Target: an effective hole mass of 0.102 mₑ, give or take 0.006 mₑ. Candidates: 11 crystals that contain arsenic. Method: PBE in SIESTA, one crystal per run. Earlier calculations give the band gap for each candidate, as follows.

| candidate | structure | band gap (eV) |
|---|---|---|
| AlBAs2 | P-4m2 | 0.8 |
| Ga7InAs3P5 | Cm | 0.9 |
| MgSiAs2 | Pna2_1 | 1.5 |
| Al4SbAs2P | Cm | 1.0 |
| Al3As2P | I-4m2 | 1.5 |
| Ga5AsP4 | I-4m2 | 1.2 |
| Al3GaSb3As | Cm | 0.3 |
| Li4AsF | R-3m | 1.3 |
| Al2Ga2AsP3 | Pm | 1.2 |
| Ga5AsP4 | Imm2 | 1.2 |
| Al3Ga3As5P | P3m1 | 1.0 |

The choice is guided by earlier results for crystals that contain arsenic, in which a larger band gap mostly meant a larger effective hole mass.

Ga7InAs3P5 first. Its effective hole mass is 0.143 mₑ. Above target. Next is AlBAs2, with a smaller band gap of 0.8 eV. Result: 0.220 mₑ. AlBAs2 went the wrong way, against the rule of thumb. The band gap does not decide everything. We continue. Since that is too high, we pick a crystal with a smaller band gap, namely Al3GaSb3As at 0.3 eV. It gives 0.104 mₑ. That settles it. This crystal is the one looked for.